At which pressure does the mean nearest-neighbour distance of CaTiO3 (cubic perovskite) reach 2.079 Å, within 0.001 Å? Calculations with PET-OMAD-S in UPET 0.3.1 answer this. Runs can only be done at 0, 1.5, 3 and 6 GPa. Nothing in between is available.

Starting at 6 GPa, the calculation returns 2.058 Å. So far the result is too low. It is known that pressure usually brings the atoms closer together. This points to 3 GPa as the next setting, and it gives 2.068 Å. The linear estimate from the last two runs puts the target near -0.3 GPa. We run at 0 GPa, the closest setting, and obtain 2.079 Å. That is close enough to the target of 2.079 Å, so the search stops here after three runs.